### Searching crystals that contain chlorine for a crystal with a target density

This search looks through 9 crystals that contain chlorine for a density of 3.92 g/cm³, within 0.08 g/cm³. I ran PET-OMat-S calculations in UPET for one candidate after another. The table below lists the mean atomic mass of each candidate, which was already known.

| candidate | mean atomic mass (u) |
|---|---|
| Rb2GaTlCl6 (P4/mmm) | 66 |
| Cs2SnPbI3Cl3 (Pmmm) | 108 |
| Li6IBrCl4 (Cmmm) | 33 |
| Sr10As5Br4Cl (R-3m) | 80 |
| CoNiPCl (P3m1) | 46 |
| VMoCl2F6 (Fm-3m) | 33 |
| CsRbSn2Cl6 (P4/mmm) | 67 |
| NaH2ClO (Cmcm) | 15 |
| K6MnCl8 (Fm-3m) | 38 |

Among crystals that contain chlorine, earlier results indicate that a higher mean atomic mass usually comes with a higher density. This tells me which candidate to try. Starting candidate: Cs2SnPbI3Cl3, result 4.04 g/cm³. Since the value exceeds the target, I took Sr10As5Br4Cl, whose mean atomic mass is lower at 80 u. The result was 3.97 g/cm³. This is the crystal the search was meant to find, and no further candidates need checking.